For Si3Ge (R3m), the task is to tune the thickness of a hydrogen-capped film with (11-20) faces until the minimum direct gap is 0.82 eV, within 0.03 eV. Each setting is calculated with PBEsol in VASP. The setup allows runs at 5.8, 7.8, 9.7 and 11.6 Å only, and nothing in between.

The search begins at 5.8 Å, with a result of 1.38 eV.

The first run already used the setting at the end of the range, and its value came out too high. Only settings on one side remain, so the next run used 7.8 Å, which gave 1.08 eV.

The direction was right, but the step was too short. At 9.7 Å, further along, the result is 0.92 eV.

We are closer but not there yet, so we continued in the same direction to 11.6 Å. It gives 0.82 eV.

This lies close enough to the target value of 0.82 eV, so no further runs are needed.